To find which of 11 crystals that contain zirconium came to a formation energy of -0.789 eV/atom, within 0.100 eV/atom, candidates were calculated singly in VASP 6.6.1 with PBEsol. Below, each candidate is listed with its mean nearest-neighbour distance, taken from earlier calculations.

```
candidate      structure  mean nearest-neighbour distance (Å)
ZrTiN2              Pmmn                                 2.15
LaZrAl8             C2/m                                 2.67
ZrC            rock salt                                 2.34
Ba2SrZr3O9        P4/mmm                                 2.25
ZrMo3Si8            C222                                 2.54
Zr3Pd4Si2          P-62m                                 2.56
ZrHfO4                Cm                                 1.99
Zr2Ta5NbSi4         Cmm2                                 2.62
Zr3AlC2         P6_3/mmc                                 2.40
ZrNb2        cubic Laves                                 2.90
KZrTiSnO6             Cm                                 1.99
```

Earlier results for crystals that contain zirconium showed that those with a larger mean nearest-neighbour distance mostly had a higher formation energy, and this guided the choice of candidates. The search began with ZrC, which gave -0.934 eV/atom. To raise the value, Zr3AlC2 was calculated next, its mean nearest-neighbour distance being 2.40 Å and thus larger. The result was -0.810 eV/atom. This was the crystal sought, and the search ended after two runs.